Which of 15 crystals that contain gallium has a formation energy of -0.53 eV/atom, within 0.04 eV/atom? We calculated the formation energy with r2SCAN in the unnamed plane-wave code, one candidate at a time. The table below lists the volume per atom of each candidate from earlier calculations.

```json
[
  {"candidate": "Al2Ga2SnO8 (C2/m)", "volume per atom (Å³)": 11.14},
  {"candidate": "Ga2InBi2P (P3m1)", "volume per atom (Å³)": 29.88},
  {"candidate": "Na2Ga (I4/mcm)", "volume per atom (Å³)": 26.95},
  {"candidate": "CaGaN (P4/nmm)", "volume per atom (Å³)": 15.86},
  {"candidate": "Al5GaAs3P2N (Cm)", "volume per atom (Å³)": 19.76},
  {"candidate": "Sc3Al3Ga3In2BN12 (P3)", "volume per atom (Å³)": 11.90},
  {"candidate": "GaIn3P4 (Cm)", "volume per atom (Å³)": 24.33},
  {"candidate": "Ga3B2P5 (R3m)", "volume per atom (Å³)": 16.73},
  {"candidate": "Al2Ga4Sb3As3 (P3m1)", "volume per atom (Å³)": 25.80},
  {"candidate": "Al3Ga2Sb2P3 (R3m)", "volume per atom (Å³)": 23.73},
  {"candidate": "AlGaSbP (I-4m2)", "volume per atom (Å³)": 24.50},
  {"candidate": "AlGaInP3 (P3m1)", "volume per atom (Å³)": 22.12},
  {"candidate": "YGa2N3 (Immm)", "volume per atom (Å³)": 11.30},
  {"candidate": "GaP (wurtzite)", "volume per atom (Å³)": 20.25},
  {"candidate": "GaIn3Sb2As2 (Fmm2)", "volume per atom (Å³)": 30.17}
]
```

We guided the choice by a trend seen in earlier results for crystals that contain gallium. Those with a larger volume per atom mostly show a higher formation energy. The first calculation, for AlGaSbP, gives -0.36 eV/atom. The result exceeds the target. AlGaInP3, with its smaller volume per atom of 22.12 Å³, gives -0.52 eV/atom. It is therefore the crystal we were looking for. The search took two runs.